Picking a crystal by its maximum zone-centre phonon frequency without LO shift from crystals of space group P3m1

One of 12 crystals of space group P3m1 is wanted whose maximum zone-centre phonon frequency without LO shift is 755.9 cm⁻¹ within 20.0 cm⁻¹. The maximum zone-centre phonon frequency without LO shift comes from HSE06 runs in the unnamed plane-wave code, one crystal per run.

Table: mean nearest-neighbour distance of each candidate, from earlier calculations.

```json
[
  {"candidate": "HfTa2SiC4", "mean nearest-neighbour distance (Å)": 2.010},
  {"candidate": "NbGaN2", "mean nearest-neighbour distance (Å)": 1.982},
  {"candidate": "NiAuPdSn", "mean nearest-neighbour distance (Å)": 2.521},
  {"candidate": "AlIn3Sb3N", "mean nearest-neighbour distance (Å)": 2.530},
  {"candidate": "ZrTa2SiC4", "mean nearest-neighbour distance (Å)": 2.010},
  {"candidate": "Al2GaSbAs2", "mean nearest-neighbour distance (Å)": 2.493},
  {"candidate": "HfZnN2", "mean nearest-neighbour distance (Å)": 2.034},
  {"candidate": "WMoSi2C4", "mean nearest-neighbour distance (Å)": 1.913},
  {"candidate": "WMoN2", "mean nearest-neighbour distance (Å)": 1.968},
  {"candidate": "NiAuSnSb", "mean nearest-neighbour distance (Å)": 2.634},
  {"candidate": "HfCdN2", "mean nearest-neighbour distance (Å)": 2.178},
  {"candidate": "MgHfN2", "mean nearest-neighbour distance (Å)": 2.074}
]
```

Earlier results for crystals of space group P3m1 show that those with a larger mean nearest-neighbour distance mostly have a lower maximum zone-centre phonon frequency without LO shift. This guides the choice of candidates. First run: HfCdN2, giving 673.2 cm⁻¹. Below the target. Next is MgHfN2, whose mean nearest-neighbour distance is smaller at 2.074 Å, with a result of 696.5 cm⁻¹. The value falls short of the target, so the next candidate has a smaller mean nearest-neighbour distance. HfTa2SiC4, at 2.010 Å, gives 724.5 cm⁻¹. Linear estimate: mean nearest-neighbour distance ≈ 1.938 Å. Closest remaining candidate: WMoSi2C4, at 1.913 Å. Result: 840.3 cm⁻¹. A straight line through the last two results puts the target at a mean nearest-neighbour distance of about 1.984 Å. Nearest among the rest is NbGaN2 (1.982 Å), which gives 633.5 cm⁻¹. A straight line through the last two results gives a target mean nearest-neighbour distance of about 1.941 Å. WMoN2, at 1.968 Å, is the closest one left and yields 756.7 cm⁻¹. This is the crystal that was looked for. Total: six runs.